Target electronic permittivity of GaAlN2 (P3m1): scan over share of Ga replaced by In

Calculations with r2SCAN in the unnamed plane-wave code were run for GaAlN2 (P3m1) to find the share of Ga replaced by In giving an electronic permittivity of 4.772, within 0.040. Runs were limited to 0, 33.3, 66.7 and 100 %, and the answer was sought among these settings only.

Starting at 66.7 %, the calculation returned 5.263. This came out too high, but one run alone did not show the direction, so a second run followed at 33.3 %, giving 4.995. The last two runs, joined by a straight line, pointed to about 6 %. The next run was therefore made at 0 %, the nearest available setting, and gave 4.757. The value fell within the tolerance around the target of 4.772, which ended the search.